A value of the strain along [1-100] under uniaxial stress is sought for which NbN (NiAs type) has a volume per atom of 10.464 Å³, within 0.008 Å³. The volume per atom is calculated with LDA using VASP 6.6.1. Only the settings -1.5, -0.75, 0, +0.75 and +1.5 % can be used for runs.

At 0 %, a value of 10.498 Å³ is obtained. The current value being too high, the next setting is taken on the side indicated by the fact that stretching a crystal usually gives it more volume. At −1.5 %, 10.423 Å³ is found. A linear estimate from the last two results places the target near −0.68 %. The closest setting available is −0.75 %, which yields 10.461 Å³. The target of 10.464 Å³ is thus reached within the tolerance, and the search ends here.